The target is a defect formation energy of 4.1 eV, within 0.1 eV, and the candidates are 13 oxygen vacancies. Calculations with PBEsol in VASP 6.6.1 are run for one candidate after another.

Before the search begins, the maximum shift of a host atom of each candidate is taken from earlier calculations and listed in the table that follows.

```
candidate   crystal structure                                                                             defect  max. shift of a host atom (Å)
PbTiO3                   P4mm                                         O vacancy (next to 1 Ti), cell of 29 atoms                           0.51
NaGaO2                   R-3m                                                        O vacancy, cell of 27 atoms                           0.04
LuScTa2O8                  P2                          O vacancy (next to 1 Lu, 1 Sc and 1 Ta), cell of 23 atoms                           0.10
Na4SnO3                    Cc                                          O vacancy (site 2 of 3), cell of 31 atoms                           0.21
TiSi3O8                  Cmmm                                          O vacancy (site 2 of 3), cell of 23 atoms                           0.28
CaSbAsO6                 P312                                                        O vacancy, cell of 26 atoms                           0.43
MgZnRh4O8               F-43m                                O vacancy (next to 3 Rh and 1 Zn), cell of 27 atoms                           0.44
BaSr2Ti3O9             P4/mmm                                          O vacancy (site 1 of 4), cell of 29 atoms                           0.26
La2O3                   P-3m1  O vacancy (4-fold site), −1% biaxial strain in the (0001) plane, cell of 29 atoms                           0.14
LiBO2                  P2_1/c                                          O vacancy (4-fold site), cell of 31 atoms                           0.13
SnO                         –                                                 O vacancy, sheet, cell of 35 atoms                           0.33
La2SeO2                  C2/m               O vacancy, +1% biaxial strain in the (10-10) plane, cell of 29 atoms                           0.13
VSnO4                    Cmmm                                 O vacancy (next to 1 Sn and 2 V), cell of 23 atoms                           0.38
```

In earlier results for oxygen vacancies, the defect formation energy mostly falls as the maximum shift of a host atom rises, so that a larger maximum shift of a host atom goes with a lower defect formation energy. The candidates are chosen accordingly. The first calculation is for the O vacancy in Na4SnO3. Its defect formation energy comes out as 4.3 eV. To bring the value down, the next candidate should have a larger maximum shift of a host atom. The choice is the O vacancy in BaSr2Ti3O9, at 0.26 Å, which gives 5.5 eV. The value for the O vacancy in BaSr2Ti3O9 went in the wrong direction, despite what the maximum shift of a host atom suggested. The maximum shift of a host atom alone does not fix the result, so the search carries on. Because the value is too high, the search turns to the O vacancy in VSnO4, which has a larger maximum shift of a host atom (0.38 Å). The calculation gives 4.1 eV. The search is complete after three runs, because this crystal matches the target within the tolerance.